# Finding the right pressure for a chosen lattice parameter a in VMnAs2Br2 (Pm)

We look for the pressure that gives VMnAs2Br2 (Pm) a lattice parameter a of 5.7362 Å, within 0.0040 Å. Each run is a PBEsol calculation in VASP. Runs were possible at a fixed set of settings only. These were 0, 0.5, 1 and 1.5 GPa.

A first calculation at 0 GPa gives 5.7629 Å. It is known that pressure usually shortens the lattice parameters. With the value too high, the search turns to 0.5 GPa. The result there is 5.7357 Å. That meets the target of 5.7362 Å, so the search is over. An interpolation between the runs puts the exact value of 5.7362 Å at about 0.491 GPa.